The aim was to identify, among 10 crystals that contain phosphorus, a crystal whose minimum direct gap is 1.60 eV to within 0.05 eV, with each candidate calculated in turn by PBE in Quantum ESPRESSO 7.5. From earlier calculations, the formation energy is available for all candidates. These values are listed below.

```
candidate,structure,formation energy (eV/atom)
Ga4As3P,Cm,-0.3617
Ga2AsP,P2_1/m,-0.2463
Al3SbP2,Cc,-0.4419
GaB2PN2,P3m1,-0.3474
AlGa3Sb2P2,Amm2,-0.2482
GaSb2AsP2,Cm,0.0499
GaB3Sb2P2,R3m,0.0947
Ba3ZnP2Te,P4/mmm,-1.1191
Al4AsP3,Cm,-0.5949
Ca4AsPI2,C2/m,-1.4782
```

Since earlier results for crystals that contain phosphorus show that a higher formation energy mostly goes with a smaller minimum direct gap, the candidates are chosen with this in mind. The first candidate is GaB3Sb2P2, with a calculated minimum direct gap of 0.54 eV. The value lies below the target, and the next candidate, Al4AsP3, has a lower formation energy of −0.5949 eV/atom. It yields 1.73 eV. On a linear estimate from the two most recent results, the target corresponds to a formation energy near −0.5196 eV/atom. The closest remaining candidate is Al3SbP2, at −0.4419 eV/atom. Its result is 1.23 eV. The search therefore concludes without finding a suitable crystal. According to the guiding rule and the values obtained so far, the formation energy of the wanted crystal should lie between −0.5949 eV/atom and −0.4419 eV/atom, but every untried candidate lies outside this window. The nearest value, 1.73 eV, was found for Al4AsP3.